The question was at which pressure the lattice parameter c of Na9Ga4 (Cmcm) reached 26.50 Å, within 0.07 Å. I answered it with calculations using MACE-MPA-0 in MACE. The calculations could only be run at 0, 1, 2 and 3 GPa.

I started at 0 GPa, which gave 27.94 Å. With the result too high, I used the fact that pressure usually shortens the lattice parameters to pick the side of the next step. 1 GPa gave 27.32 Å. A straight line through the last two runs reached the target at about 2.3 GPa. The nearest available setting was 2 GPa, which gave 26.87 Å. From a linear estimate based on the last two runs, the target lay at about 2.8 GPa. I used 3 GPa, the nearest setting available, and got 26.49 Å. The result was within the tolerance, which ended the search after four runs.